Matching a target effective hole mass within crystals that contain sulfur

Among 10 crystals that contain sulfur, we look for an effective hole mass of 0.80 mₑ, within 0.02 mₑ, and run PBE in GPAW 26.7.0 on one candidate at a time. We take the crystal structures as relaxed with r2SCAN+D3(BJ) and do not relax them again.

From earlier calculations, the band gap of each candidate is known:

| candidate | structure | band gap (eV) |
|---|---|---|
| In4TeSe2S | Cm | 0.5 |
| HfSeS | P3m1 | 0.8 |
| ZrPtSe2S2 | Pm | 0.4 |
| Zr2Sn2SeS7 | P3m1 | 0.3 |
| HfS2 | P6_3mc | 1.1 |
| SnSeS | P3m1 | 0.8 |
| SiSnSe3S | P3m1 | 0.5 |
| ZrS2 | P6_3mc | 0.9 |
| HfS2 | CdI2 type | 1.0 |
| WS2 | R3m | 1.0 |

The choice follows a trend in earlier results for crystals that contain sulfur: a larger band gap usually comes with a larger effective hole mass.

For SiSnSe3S, the first candidate, we obtain an effective hole mass of 0.53 mₑ. Since the value lies below the target, we choose a larger band gap and calculate HfSeS (0.8 eV), which gives 0.31 mₑ. Against expectation from the band gap, the value for HfSeS lies further from the target. We carry on with the search. Since the value lies below the target, we choose a larger band gap and calculate HfS2 (P6_3mc) (1.1 eV), which gives 0.79 mₑ. This crystal is the one the search looks for, so it ends here.